This search concerns TaNb3C2N2 (I4/mmm): which biaxial strain in the (001) plane gives a density of 9.64 g/cm³, within 0.01 g/cm³? Each run is a PET-OMat-S calculation in UPET. Only the settings -1.5, -1, -0.5 and 0 % are available, so the search is limited to these values.

Run one is at -0.5 %. It gives 9.57 g/cm³.

Because stretching a crystal usually lowers its density and the current value is too low, the next setting to try is -1 %. This yields 9.64 g/cm³. That result is close enough to the target of 9.64 g/cm³, and we stop after two runs.